We search among 11 crystals that contain indium for a crystal with a minimum direct gap of 1.597 eV, within 0.070 eV. We calculate the minimum direct gap for one candidate at a time with LDA in CP2K.

Earlier calculations give the following values of volume per atom for the candidates.

```
candidate          volume per atom (Å³)
AlGaInN3 (Cm)                     12.10
GaIn2P3 (Cm)                      23.08
In2O3 (C2/m)                      12.99
In4TeSeS2 (Pm)                    25.27
YInN2 (R-3m)                      13.08
GaIn2P3 (Imm2)                    23.06
Al2Ga3InP6 (P3m1)                 20.64
In3AsP2 (Imm2)                    25.77
GaInTeSe (P3m1)                   28.73
Al5InN6 (C2/m)                     8.85
GaInSeS (P6_3mc)                  24.44
```

The choice of candidates follows a trend seen in earlier results for crystals that contain indium. In these, a larger volume per atom usually comes with a smaller minimum direct gap.

1. The search begins with Al5InN6, which yields 3.263 eV.
2. This is too high, so we turn to a crystal with a larger volume per atom: GaIn2P3 (Imm2), with a volume per atom of 23.06 Å³, gives 0.749 eV.
3. A linear estimate from the last two results places the target near a volume per atom of 18.27 Å³. The nearest remaining candidate, Al2Ga3InP6 with 20.64 Å³, yields 1.144 eV.
4. This is too low, so we turn to a crystal with a smaller volume per atom: YInN2, with a volume per atom of 13.08 Å³, gives 2.094 eV.

The results to date and the search rule narrow the volume per atom of the wanted crystal to the range from 13.08 Å³ to 20.64 Å³. No candidate that we have not yet tried falls within it, so the search stops after four runs. The closest value comes from Al2Ga3InP6, at 1.144 eV.